**Screening crystals of space group Cm that contain nitrogen for a target density**

Which of 14 crystals of space group Cm that contain nitrogen reaches a density of 4.924 g/cm³ within 0.200 g/cm³? We answer this by calculating each candidate in turn with PET-OMat-S in UPET 0.3.1.

The known mean atomic mass of all candidates appears in the table below.

| candidate | mean atomic mass (u) |
|---|---|
| Al3Ga3Bi2N4 | 63.7 |
| AlBPN | 20.7 |
| Ta2W4C5N | 97.6 |
| Al2B3P2N3 | 19.0 |
| YSc2AlIn2N6 | 43.3 |
| Al4Ga4SbN7 | 37.9 |
| Na3LiGe8N12 | 34.4 |
| ScAl3Ga2N6 | 29.1 |
| ScAl2Ga3N6 | 32.7 |
| NaLiSi4N6 | 18.9 |
| AlGaInN3 | 42.3 |
| Al3B3P2N4 | 19.3 |
| Al7InP4N4 | 30.2 |
| Zr7HfC5N3 | 57.4 |

Earlier results for crystals of space group Cm that contain nitrogen show that those with a higher mean atomic mass mostly have a higher density. This guides the choice of candidates.

Our first calculation, on Al3Ga3Bi2N4, returns 6.529 g/cm³. The result exceeds the target. We therefore pick YSc2AlIn2N6, whose mean atomic mass is lower at 43.3 u, and obtain 4.838 g/cm³. This crystal is the one the search looks for, so it ends here.